The task is to find, among 13 germanium-doped crystals, one with a substitution energy of 1.10 eV, give or take 0.10 eV. Candidates are calculated one by one with MACE-MPA-0+D3(BJ) in MACE.

For each candidate, the distance to the site's neighbours has already been calculated. Those values are as follows.

```
candidate    crystal structure                      defect  mean distance to neighbours (Å)
Al2Ga4InSb7                 Cm  Ge-doped, cell of 28 atoms                            2.697
Si3N4                     P31c  Ge-doped, cell of 28 atoms                            1.820
Ga3Te2Se                  C2/m  Ge-doped, cell of 36 atoms                            2.554
ScTaSi2O8                I-4m2  Ge-doped, cell of 36 atoms                            1.738
Al4TeSeS2                 P3m1  Ge-doped, cell of 32 atoms                            2.480
Al3InO6                     R3  Ge-doped, cell of 40 atoms                            1.933
AlGaIn2As4                 R3m  Ge-doped, cell of 32 atoms                            2.530
Al7As6P                   Imm2  Ge-doped, cell of 28 atoms                            2.432
Ga2InAsP2                I-4m2  Ge-doped, cell of 30 atoms                            2.415
MgSiO3                    Imm2  Ge-doped, cell of 30 atoms                            1.891
AlInO3                     R32  Ge-doped, cell of 40 atoms                            1.977
Bi2Sb2Te5S                  Cm  Ge-doped, cell of 30 atoms                            3.070
Mg4Si3SnN8                  C2  Ge-doped, cell of 32 atoms                            1.894
```

Looking at earlier results for germanium-doped crystals, a larger distance to the site's neighbours generally comes with a lower substitution energy. This trend, limited to germanium-doped crystals, shapes the search. The first candidate is Ge-doped Al3InO6, with a substitution energy of 4.46 eV. Too high, so we turn to a larger distance to the site's neighbours, choosing Ge-doped Bi2Sb2Te5S (3.070 Å), which gives 0.15 eV. A linear estimate from the two latest results places the target at about 2.819 Å in distance to the site's neighbours. Ge-doped Al2Ga4InSb7, at 2.697 Å, is the closest remaining candidate, giving 0.78 eV. From the last two results, the linear estimate is a distance to the site's neighbours of about 2.508 Å. Ge-doped AlGaIn2As4 comes nearest among those not yet tried, with 2.530 Å, and gives 1.14 eV. This is the crystal being sought, so the search ends here.